Tuning the maximum zone-centre phonon frequency without LO shift of TiO2 (I4_1/amd) through the biaxial strain in the (001) plane

Here the task is to find which biaxial strain in the (001) plane gives TiO2 (I4_1/amd) a maximum zone-centre phonon frequency without LO shift of 597.67 cm⁻¹, within 3.00 cm⁻¹, and PBEsol calculations in VASP do the work. Keep in mind, though, that runs are possible at -1, 0, +1 and +2 % and nowhere in between.

The first run is at 0 %, and it comes out at 621.22 cm⁻¹. That's above the target. Since one run can't tell us the direction, we add a run at +2 %, which gives 575.04 cm⁻¹. From the last two runs, a straight line suggests about +1.0 %. So +1 % is next, being the nearest we have, and it comes out at 597.94 cm⁻¹. This lands close enough to 597.67 cm⁻¹, so we are done after three runs.

If you want the whole sequence at a glance, every run so far is in the table below, in the order it was made.

```
strain (%),"max. phonon at Γ, no LO shift (cm⁻¹)"
0,621.22
2,575.04
1,597.94
```